**Finding the share of Ta replaced by Nb at which TaNO (P2_1/c) attains a chosen lattice parameter b**

Using PET-OMat-S in UPET, I searched for the share of Ta replaced by Nb at which the calculated lattice parameter b of TaNO (P2_1/c) equals 5.065 Å to within 0.002 Å. Calculations can be carried out only at the following settings: 0, 25, 75 and 100 %.

My first run used 75 % and gave a value of 5.093 Å. With the result above the target and no direction yet known, I tried 25 % next, which gave 5.075 Å. This step went the right way but fell short, so the next run used 0 %. It gave 5.065 Å. With this value inside the tolerance, I stopped the search after three runs in total.